Goal: among 12 crystals that contain phosphorus, find one whose band gap is 12.259 eV within 0.500 eV. Calculations use G0W0@PBE in VASP, one crystal at a time. All crystal structures had been relaxed with PBEsol before these calculations. The mean atomic mass of each candidate is already known:

<table>
<tr><th>candidate</th><th>structure</th><th>mean atomic mass (u)</th></tr>
<tr><td>AlGa3P4</td><td>P3m1</td><td>45.01</td></tr>
<tr><td>B2SbP</td><td>R3m</td><td>43.59</td></tr>
<tr><td>Al4SbAs2P</td><td>Pmm2</td><td>51.31</td></tr>
<tr><td>NaPF6</td><td>Fm-3m</td><td>20.99</td></tr>
<tr><td>NaSrIn3P4</td><td>P-43m</td><td>64.33</td></tr>
<tr><td>Ga5InAs3P3</td><td>Pm</td><td>65.09</td></tr>
<tr><td>GaBPN</td><td>P3m1</td><td>31.38</td></tr>
<tr><td>Li2TaPO6</td><td>R3</td><td>32.18</td></tr>
<tr><td>Al3AsP2</td><td>Cm</td><td>36.30</td></tr>
<tr><td>AlGaIn2P4</td><td>P-4m2</td><td>56.28</td></tr>
<tr><td>Al4As3P</td><td>Pmm2</td><td>45.46</td></tr>
<tr><td>NaPF6</td><td>R-3</td><td>20.99</td></tr>
</table>

Earlier results for crystals that contain phosphorus show that a higher mean atomic mass mostly goes with a smaller band gap. This guides the choice. We start with AlGaIn2P4, which gives 2.056 eV. That falls short. A lower mean atomic mass should help, so we take NaPF6 (Fm-3m) with 20.99 u. It yields 12.335 eV. That is the crystal we were after. The search ends.